The aim was to find the share of Ba replaced by Pb that brings the mean nearest-neighbour distance of BaTiO3 (R3m) to 2.0336 Å, within a tolerance of 0.0040 Å, on the basis of MACE-MPA-0 calculations carried out in MACE 0.3.16. Runs can be carried out only at 0, 33.3, 66.7 and 100 %, with no intermediate settings.

Starting at 66.7 %, we obtain 2.0230 Å.

The result lies below the target. Because the direction of change is not yet known, a second run at 0 % was performed, which gives 2.0579 Å.

A straight line through the last two runs reaches the target at about 46 %. The nearest available setting is 33.3 %, which gives 2.0426 Å.

Between the neighbouring settings 33.3 % and 66.7 %, the result passes through the target of 2.0336 Å, yet neither of them lies within the tolerance. The setting 33.3 % comes closest, giving 2.0426 Å, and a straight line between the two results reaches the target at about 49 %.